## The strain along [001] under uniaxial stress at which HfPt8Mo (P-1) attains a specified transverse strain

The aim is to find the strain along [001] under uniaxial stress at which HfPt8Mo (P-1) attains a transverse strain of -0.345 % (tolerance 0.080 %). Calculations with PBEsol in VASP are used to answer this. Results can be obtained at -2.4, -1.2, +1.2 and +2.4 %. Intermediate or additional settings are not available.

A first calculation is made at -2.4 %, with the result 0.826 %. At this stage the result is too high. It is known that a crystal that is stretched in one direction usually shrinks across it. The search therefore moves to -1.2 %, where the value is 0.405 %. The straight line through the previous two results meets the target at about +0.9 %. Taking the nearest available setting, +1.2 %, the value obtained is -0.387 %. This lies within the tolerance, and the search ends here.

For reference, every run from the preceding account is given below in the sequence in which it was made.

```
strain (%)  transverse strain (%)
-2.4                        0.826
-1.2                        0.405
1.2                        -0.387
```